The aim is the strain along [010] under uniaxial stress that brings the volume per atom of Au2P3 (C2/m) to 19.100 Å³, within 0.005 Å³. Calculations with PET-MAD-S 1.6 in UPET 0.3.1 answer this. The accessible settings are limited to -1.6, -0.8, 0, +0.8 and +1.6 %.

Starting at 0 %, the result is 19.125 Å³.

As stretching a crystal usually gives it more volume and the result so far is too high, the search moves to -1.6 %, giving 19.102 Å³. This lies within tolerance, so the search stops after two runs.